### Target band gap of BN (P-6m2): scan over number of layers

We searched for the number of layers that brought the band gap of BN (P-6m2) to 5.18 eV, within 0.01 eV, using r2SCAN+rVV10 calculations in VASP 6.6.1. Before these calculations, the structures were relaxed with rev-vdW-DF2. Runs were limited to 1, 2, 3 and 5 layers, and the answer was sought among these settings only.

We started at 2 layers, which gave 5.05 eV. This came out too low, but one run alone did not show the direction, so a second run followed at 5 layers, giving 4.90 eV. That moved away from the target, and we turned to the other side with a run at 1 layer, which gave 5.18 eV. With this result inside the tolerance, the search was complete after three runs.

All runs made so far are collected in the following table in the order they were carried out.

| layers | band gap (eV) |
|---|---|
| 2 | 5.05 |
| 5 | 4.90 |
| 1 | 5.18 |